# Selection of a crystal of prescribed change in volume per atom from indium-doped crystals

Objective: one of 10 indium-doped crystals with a change in volume per atom of 0.86 %, to within 0.10 %. Method: r2SCAN+rVV10 in the unnamed code, one candidate per run. From earlier calculations, the candidates have the following distances to the site's neighbours:

| candidate | crystal structure | defect | mean distance to neighbours (Å) |
|---|---|---|---|
| PdS | P4_2/m | In-doped, cell of 32 atoms | 2.5678 |
| BiFeO3 | R3c | In-doped, cell of 40 atoms | 2.1421 |
| SnSb2Te2Se2 | R3m | In-doped, cell of 28 atoms | 2.7498 |
| NaCdSb | Pnma | In-doped, cell of 24 atoms | 2.9300 |
| ZnGa2SiAs4 | I-42m | In-doped, cell of 40 atoms | 2.5903 |
| Pb2Bi2Te5 | P-3m1 | In-doped, cell of 36 atoms | 2.8787 |
| GeSb2Te4 | R3m | In-doped, cell of 28 atoms | 3.0363 |
| HgSe | zinc blende | In-doped, cell of 32 atoms | 2.6223 |
| ZnHgSn2Sb4 | I-4 | In-doped, cell of 32 atoms | 2.8130 |
| SrLu2O4 | Cmcm | In-doped, cell of 28 atoms | 2.5871 |

For indium-doped crystals, a smaller change in volume per atom is mostly found together with a larger distance to the site's neighbours, according to earlier results. Candidates are chosen accordingly.

The first calculation, for In-doped ZnHgSn2Sb4, yields -0.46 %.

The value falls short of the target. In-doped PdS, whose distance to the site's neighbours is smaller at 2.5678 Å, is calculated next. It gives 2.22 %.

Linear estimate: distance to the site's neighbours of about 2.6922 Å. Among the remaining candidates, In-doped SnSb2Te2Se2 (2.7498 Å) is nearest and yields -1.39 %.

The last two points, taken as linear, give a distance to the site's neighbours of about 2.6364 Å for the target. The nearest remaining candidate, In-doped HgSe with 2.6223 Å, gives 0.88 %.

As this result lies within tolerance of the target value, this crystal is the one sought.